# Which of the crystals that contain tantalum has the wanted formation energy

Among 12 crystals that contain tantalum, I searched for a formation energy of −2.48 eV/atom within 0.10 eV/atom, running PBEsol in VASP for one candidate at a time.

Known mean nearest-neighbour distances from earlier calculations, per candidate:

| candidate | mean nearest-neighbour distance (Å) |
|---|---|
| Ta7Fe6 (R-3m) | 2.54 |
| TaMoSnC (Pmm2) | 2.20 |
| Ba2ZrTaO6 (P4/mmm) | 2.22 |
| Ta2NbWO8 (Pmmm) | 2.00 |
| TaNb3C4 (P-6m2) | 2.13 |
| Ta4SiC3 (P6_3/mmc) | 2.25 |
| Ta5NbN3 (Cm) | 2.14 |
| Na3Ta2NbB2O12 (Amm2) | 1.82 |
| TaW3 (Ama2) | 2.60 |
| TaVMoP3 (P3m1) | 2.42 |
| TiTaWN3 (P-62m) | 2.05 |
| TaAlCoRu (Pmmm) | 2.60 |

Among crystals that contain tantalum, a larger mean nearest-neighbour distance has mostly gone with a higher formation energy in earlier results, so the search uses that.

The first run, for Ta7Fe6, gives −0.21 eV/atom. Too high, so next a crystal with a smaller mean nearest-neighbour distance: TaNb3C4 (2.13 Å), which gives −0.44 eV/atom. Above target, so the next candidate has a smaller mean nearest-neighbour distance: Na3Ta2NbB2O12 at 1.82 Å. It gives −2.60 eV/atom. Below target, so the next candidate has a larger mean nearest-neighbour distance: Ta2NbWO8 at 2.00 Å. It gives −2.48 eV/atom. That is close enough to −2.48 eV/atom to be within the tolerance, so this crystal is the one sought.